Finding the thickness of a film with (110) faces that gives ZnSe (zinc blende) the electron affinity I want

The aim is to locate the thickness of a film with (110) faces for which the electron affinity of ZnSe (zinc blende) comes to 3.88 eV within 0.01 eV, using PBE in Quantum ESPRESSO. Runs are only possible at 6.1, 8.1, 10.1 and 12.2 Å, so the answer has to come from one of those settings.

The first run, at 12.2 Å, gives 4.05 eV. The first run used the setting at the very end of the range, and its result was too high, so the search continued with the settings on the only side left, beginning with 10.1 Å. It gave 3.97 eV. Since the value moved the right way but fell short, 6.1 Å comes next and gives 3.79 eV. Since the target falls between the values at 6.1 Å and 10.1 Å, 8.1 Å was chosen as the next point, which yields 3.88 eV. That meets the target within the tolerance, so we can stop here.